Which of 12 crystals that contain antimony reaches a phonon-limited electron mobility at 300 K of 635.70 cm²/(V s), within 30.00 cm²/(V s)? We answer this with PBEsol in Quantum ESPRESSO, calculating one candidate at a time. For the mobility, the bands were fitted to HSE06 in VASP, and the electron–phonon couplings come from a GGA in Quantum ESPRESSO. Earlier calculations give the band gap of each candidate, listed below.

```
candidate    structure  band gap (eV)
AlSb       zinc blende           1.14
AlBSbP            P3m1           0.60
Ca3Sb2           P-3m1           0.34
NaSbSe2           R-3m           0.58
NaSbN2            R-3m           1.58
Al2SbAs          P-4m2           0.64
BSb        zinc blende           0.66
InBSbP            P3m1           0.18
InBSbP             R3m           0.39
Sr3SbN           Pm-3m           0.19
Ca3SbN           Pm-3m           0.33
B3SbAs2           P3m1           0.62
```

Earlier results for crystals that contain antimony show that those with a larger band gap mostly have a higher phonon-limited electron mobility at 300 K. This guides the choice among the candidates.

We start with AlSb, whose phonon-limited electron mobility at 300 K comes out as 342.71 cm²/(V s).

That is too low, so the next candidate has a larger band gap: NaSbN2, at 1.58 eV. It gives 610.25 cm²/(V s).

This crystal reaches the target of 635.70 cm²/(V s) within the tolerance, and the search stops.